The question is at which shear strain between [001] and [100] the minimum direct gap of AlPbS2F (P4/mmm) reaches 0.72 eV, within 0.01 eV. This can be answered with calculations using PBE+D3 in CP2K 2026.2. The set of settings is fixed at 0, +2.25, +4.5 and +6.75 %, and runs outside that set are not possible.

I started at +2.25 %, which gives 0.77 eV. Since the result is too high and a single run cannot tell the direction, I checked +6.75 % as well. The result there is 0.64 eV. Fitting a straight line to the last two runs gives roughly +4.0 %. Taking the nearest available setting, +4.5 %, the result is 0.71 eV. This result is close enough to 0.72 eV, and the search ends after three runs.